Screening crystals that contain iron by density of states near the Fermi level

The question was which of 12 crystals that contain iron has a density of states near the Fermi level of 0.99 states/eV per atom, within 0.02 states/eV per atom. The density of states near the Fermi level had to be calculated with TPSS in VASP for one candidate at a time. The crystal structures had been relaxed beforehand with PBEsol.

The known values of mean atomic mass for the candidates are these:

```
candidate           mean atomic mass (u)
Fe3Pd2 (I4/mmm)                     76.1
FePd (P-3m1)                        81.1
Fe3Pt (Cu3Au type)                  90.7
Fe2CoPt (Cmmm)                      91.4
FeNi (WC type)                      57.3
CaFe2AsP (I4mm)                     51.5
Lu2AlFeO6 (I4/m)                    52.9
Fe2Ni2Pt3Ir (Pmmm)                 125.8
La2AlFeO6 (R-3)                     45.7
FeCo3Si4 (R3)                       43.1
ScNbFe2Mo2 (Imm2)                   73.6
MnFeNiPt (Pmmm)                     91.1
```

To choose the next candidate, I relied on earlier results for crystals that contain iron: those with a higher mean atomic mass mostly show a higher density of states near the Fermi level.

1. I began with FeCo3Si4, whose density of states near the Fermi level came out as 0.55 states/eV per atom.
2. As the value was too low, I moved to Fe3Pt, whose mean atomic mass of 90.7 u is higher. It gave 1.06 states/eV per atom.
3. A linear estimate from the last two results gives a mean atomic mass of about 84.2 u. The closest remaining candidate is FePd, with 81.1 u, which gave 0.91 states/eV per atom.

I regret that the search ended without finding a crystal that meets the requirement. By the rule that guided it and by the results obtained, the mean atomic mass of the wanted crystal should fall between 81.1 u and 90.7 u. No untried candidate lies in that interval. Of all the crystals computed, Fe3Pt came closest, with 1.06 states/eV per atom.